# Strain along [001] under uniaxial stress and the volume per atom of Rb2AgPdF6 (I4/mmm): locating a target value

The task is to find the strain along [001] under uniaxial stress at which Rb2AgPdF6 (I4/mmm) has a volume per atom of 16.12 Å³. A deviation of 0.01 Å³ is allowed. Each run is a calculation with PBEsol, done in the unnamed code. Calculations are available only at -3, -2, -1 and 0 %.

First, a run at 0 %. This gives 16.19 Å³. We have a value that is too high. It is known that stretching a crystal usually gives it more volume. This points to −1 % as the next setting. That run gives 16.12 Å³. This value is close enough to the target of 16.12 Å³. The search stops here.